### Screening of crystals that contain aluminium for a specified volume per atom

Using vdW-DF3-opt1 in Quantum ESPRESSO 7.5, we calculated the volume per atom for one candidate at a time in order to find which of 15 crystals that contain aluminium reaches 11.30 Å³ within 0.70 Å³.

The following table gives the known mean atomic mass of each candidate.

| candidate | mean atomic mass (u) |
|---|---|
| AlAs (zinc blende) | 50.95 |
| AlGa3Bi3P (Pmm2) | 111.76 |
| Al2CuRh3 (P4/mmm) | 71.04 |
| GaAlAs2 (I-42d) | 61.64 |
| AlAs (rock salt) | 50.95 |
| AlGaBi2 (I-42d) | 128.67 |
| Al7Pt (Fm-3m) | 47.99 |
| AlPd7 (Fm-3m) | 96.49 |
| AlNi (P2_13) | 42.84 |
| Al3CoNi2 (P-3m1) | 42.88 |
| Al3GaRu2 (C2) | 58.80 |
| AlGaIn2O6 (P-6m2) | 42.23 |
| Al3Ni2Rh (P-3m1) | 50.21 |
| LiAl3Ag2Te6 (P31m) | 89.10 |
| HfAl2Ru (F-43m) | 83.38 |

Among crystals that contain aluminium, earlier results show that a higher mean atomic mass generally goes with a larger volume per atom. This trend guided the choice of candidates. For the first candidate, Al7Pt, the calculation gave 15.49 Å³. Since the value was too high, AlGaIn2O6 was calculated next, its mean atomic mass of 42.23 u being lower. The result was 11.30 Å³. As the value lies within the tolerance, this is the crystal sought, found after two runs.